To find a crystal with a band gap of 4.5 eV within 0.2 eV among 10 crystals that contain strontium, candidates are calculated one after another with HSE06 in the unnamed code. The search can draw on the mean atomic mass, which is known for every candidate:

```
candidate           mean atomic mass (u)
Sr2HgPt (R3m)                     142.73
SrO2 (I4/mmm)                      39.87
Ba3SrCaO5 (Cm)                     61.97
SrGa2Ir3 (P6/mmm)                 133.95
Sr2ZnBiP (P2_1/m)                  96.11
BaSr3CaO5 (Cm)                     52.03
SrCa3Nb2O9 (P-3m1)                 35.84
SrRhAs (P6_3/mmc)                  88.48
BaSrCuO3 (Pmmm)                    56.08
SrCd3O4 (Pm-3m)                    61.11
```

Earlier results for crystals that contain strontium show that those with a higher mean atomic mass mostly have a smaller band gap, and this guides the choice of candidates. Sr2HgPt comes first and gives 0.0 eV. Since the result falls short of the target, the next choice is SrCd3O4, whose mean atomic mass of 61.11 u is lower. It yields 1.0 eV. The next candidate, SrCa3Nb2O9, has a lower mean atomic mass of 35.84 u, chosen because the last result was too low. Its result is 4.5 eV. This is the crystal that matches 4.5 eV, found after three runs.